Finding the wanted Debye temperature among crystals of four elements

We search 12 crystals of four elements for a Debye temperature of 387 K, with a tolerance of 10 K. Candidates are calculated one by one using PET-OMat-S in UPET 0.3.1.

For guidance we use the mean atomic mass, which is known for all candidates:

```
candidate,structure,mean atomic mass (u)
Co2NiCu11Pt2,I4/mmm,79
ZrTiNi8As4,Cmmm,65
Al8Fe4Co3Ni,Pm-3m,42
Al4CoPtRu2,P4/mmm,71
Co2SbAsSe2,P2_1,79
Zn2GeSnAs4,I-4,78
Mn2GaCo4Si,P4/mmm,55
Ti2Al12WMo,P4/mmm,44
LaZnCo2Ni2,Ama2,73
Na2CoPbO4,C2/m,47
CdNiSi2O6,C2/c,32
Sc2AlGaN4,I-4,30
```

The search is guided by earlier results for crystals of four elements: where the mean atomic mass is higher, the Debye temperature is mostly lower.

The first candidate is LaZnCo2Ni2. Its Debye temperature comes out as 322 K.

Since the value is below the target, the next choice is ZrTiNi8As4, whose mean atomic mass is lower at 65 u. The result is 384 K.

The result matches the target of 387 K, so this is the crystal sought. The search ends after two runs.